## Determination of the share of N replaced by P at which GaN (wurtzite) attains a given mean nearest-neighbour distance

Calculations with PBE in the unnamed plane-wave code are used to determine the share of N replaced by P at which the mean nearest-neighbour distance of GaN (wurtzite) equals 2.09 Å, within 0.02 Å. It is assumed that runs are possible at 0, 25, 50, 75 and 100 % and at no other settings.

A first run is made at 100 %, and a value of 2.38 Å is obtained. The first run is made at an extreme setting and yields a value that is too high. The remaining settings all lie on one side of it, so 75 % is chosen next. The result is 2.23 Å. If the last two points are joined by a straight line, the target is met at roughly 52 %. At 50 %, the nearest setting that can be used, the result is 2.09 Å. The required value, 2.09 Å, is reproduced within the tolerance, and the search is concluded.